For Ti (P6/mmm), I searched for the pressure that gives a product of resistivity and mean free path of 12.675 ×10⁻¹⁶ Ω m² within 0.100 ×10⁻¹⁶ Ω m², using PBEsol in the unnamed code. Only 0, 4, 8 and 12 GPa can be run, and nothing in between.

A first run at 0 GPa yields 13.821 ×10⁻¹⁶ Ω m². Too high at the extreme setting means the remaining settings are all on one side. The next run uses 4 GPa and returns 12.687 ×10⁻¹⁶ Ω m². That is within the tolerance of the target, so the search stops here after two runs.